At which share of P replaced by As does the longitudinal speed of sound of In4SbP3 (P-43m) reach 3.963 km/s, within 0.020 km/s? We answer this with LDA calculations in CP2K 2026.2. The choice of settings is limited to 0, 33.3, 66.7 and 100 %.

A first run at 66.7 % returns 4.088 km/s. Since the value is too high and the direction is unknown, we try 100 %. This gives 3.949 km/s. The value is close enough to the target, so the search ends after two runs. The exact value 3.963 km/s would lie at about 96.6 %, interpolating between the runs.